At which strain along [100] under uniaxial stress does the volume per atom of Ni3Pd3Si2Ge (Pm) come to 13.13 Å³ within 0.01 Å³? This was determined from a series of PET-OMat-S calculations performed with UPET. Runs are available at -3, -1.5, 0, +1.5 and +3 % and at no other settings.

At 0 %, the calculated value is 13.19 Å³.

The current value is too high. As stretching a crystal usually gives it more volume, the appropriate next setting is −1.5 %, and this yields 13.16 Å³.

A linear estimate based on the last two points places the target near −3.0 %. We therefore ran at −3 %, the closest setting available, and obtained 13.13 Å³.

As this falls within the tolerance, the search stops, having taken three runs in total.